Picking a crystal by its bulk modulus from crystals of two elements

Among 9 crystals of two elements, which one has a bulk modulus of 38.51 GPa, within 7.00 GPa? I find out with revPBE calculations in ABINIT 10.8.3, one crystal at a time.

Earlier calculations give the volume per atom for each candidate, as listed here.

<table>
<tr><th>candidate</th><th>structure</th><th>volume per atom (Å³)</th></tr>
<tr><td>MgO</td><td>rock salt</td><td>9.859</td></tr>
<tr><td>Si3C5</td><td>P-43m</td><td>9.350</td></tr>
<tr><td>MgSe</td><td>rock salt</td><td>21.367</td></tr>
<tr><td>SiC3</td><td>P-4m2</td><td>8.141</td></tr>
<tr><td>ZnTe</td><td>zinc blende</td><td>30.447</td></tr>
<tr><td>AlIr</td><td>CsCl type</td><td>13.847</td></tr>
<tr><td>ZnSe</td><td>zinc blende</td><td>24.252</td></tr>
<tr><td>Si5C3</td><td>P-43m</td><td>12.823</td></tr>
<tr><td>AlRh</td><td>CsCl type</td><td>13.707</td></tr>
</table>

Among crystals of two elements, earlier results show that a larger volume per atom mostly comes with a lower bulk modulus. So I use the volume per atom to decide which candidate to try. I begin the search with Si3C5 and obtain 232.36 GPa. This is too high, so I take a crystal with a larger volume per atom next: ZnSe, whose volume per atom is 24.252 Å³. It gives 50.36 GPa. Too high. The next candidate should have a larger volume per atom, so I pick ZnTe (30.447 Å³), which gives 40.09 GPa. It matches the target of 38.51 GPa within the tolerance, so this is the crystal I was looking for.